The target is a lattice parameter c of 20.48 Å for BiI3 (R-3), with a tolerance of 0.01 Å. The setting varied is share of Bi replaced by Sb. Each run is a PBE+D3(BJ) calculation in VASP. The choice of setting is limited to 0, 25, 50, 75 and 100 %.

The search starts at 75 %. The result there is 20.53 Å. The value is above the target. A second run at 100 % is needed to find the direction. It gives 20.48 Å. The search ends here, after two runs. The result is within the tolerance.